Among 11 crystals of space group P3m1, one with a minimum direct gap within 0.1 eV of 1.3 eV is sought. Calculations are performed with LDA in CP2K for a single candidate at a time. Structural relaxation was carried out beforehand with a different method, r2SCAN.

The mean atomic mass of each candidate is already known and is listed below.

| candidate | mean atomic mass (u) |
|---|---|
| GeC5 | 22.1 |
| Al5InP6 | 36.3 |
| MgZn7Se2S6 | 52.0 |
| Cd2SeS | 84.0 |
| GeC | 42.3 |
| GaAlN2 | 31.2 |
| Al5InAs6 | 58.3 |
| MgZn2Se3 | 65.3 |
| Al2Ga4As3P3 | 54.2 |
| Al5InSb6 | 81.7 |
| Al5InN6 | 27.8 |

The choice of candidates is guided by earlier results for crystals of space group P3m1, in which a higher mean atomic mass mostly accompanies a smaller minimum direct gap.

For Al2Ga4As3P3, the first candidate, the minimum direct gap comes out as 0.7 eV.

Since the result is too low, the search moves to a lower mean atomic mass. The candidate Al5InP6, whose mean atomic mass is 36.3 u, gives 1.6 eV.

Drawing a straight line through the two most recent results, one expects the target at a mean atomic mass of roughly 42.3 u. Among those left, GeC (42.3 u) is nearest, and its result is 3.6 eV.

Contrary to expectation, the result for GeC moves away from the target. Since the mean atomic mass does not account for everything, the search is continued. Since the result is too high, the search moves to a higher mean atomic mass. The candidate MgZn7Se2S6, whose mean atomic mass is 52.0 u, gives 1.3 eV.

Accordingly, this is the crystal sought, and the search is concluded.